Using Quantum ESPRESSO and revPBE+D3(BJ), we search for the pressure at which CdPbSeS (R3m) reaches a lattice parameter a of 4.0539 Å within 0.0040 Å. Calculations are available only at the following settings: 0, 1, 2 and 4 GPa.

Starting at 2 GPa, the calculation yields 4.0360 Å. The value so far is too low. Because pressure usually shortens the lattice parameters, the next setting should lie on the side this indicates, so we try 0 GPa. It gives 4.0740 Å. Drawing a straight line through the last two points gives an estimate of about 1.1 GPa. We run the nearest setting, 1 GPa, and get 4.0542 Å. That value lies close enough to the target of 4.0539 Å, and the search stops after three runs.